Which of 11 crystals of space group R-3m has a minimum direct gap of 2.28 eV, within 0.20 eV? The minimum direct gap was calculated for one candidate at a time with HSE06@PBE in GPAW 26.7.0. Before these calculations, all structures were relaxed with PBE. Each candidate is listed below together with its known mean atomic mass.

| candidate | mean atomic mass (u) |
|---|---|
| NaLiSb2F12 | 31 |
| Cs2O | 94 |
| ZrCdN2 | 58 |
| K2BrCl | 48 |
| LiBiTe2 | 118 |
| Zr3Si3N8 | 34 |
| Pb4BiSb3O14 | 74 |
| NaInF4 | 36 |
| Cs5AuSb2 | 138 |
| K5AuSb2 | 79 |
| Rb5AuSb2 | 108 |

Earlier results for crystals of space group R-3m show that those with a higher mean atomic mass mostly have a smaller minimum direct gap. This tendency guides the choice of the next candidate.

Starting with Zr3Si3N8, the result is 2.91 eV. As the result exceeds the target, the search moves to a higher mean atomic mass. The next candidate, K2BrCl (48 u), yields 5.61 eV. With K2BrCl, the result departed from the target despite the rule of thumb. Other factors besides the mean atomic mass evidently play a part, and the search goes on. To lower the result, a candidate with a higher mean atomic mass is needed. Cs2O, at 94 u, gives 2.33 eV. This crystal meets the target within the tolerance and is the one sought.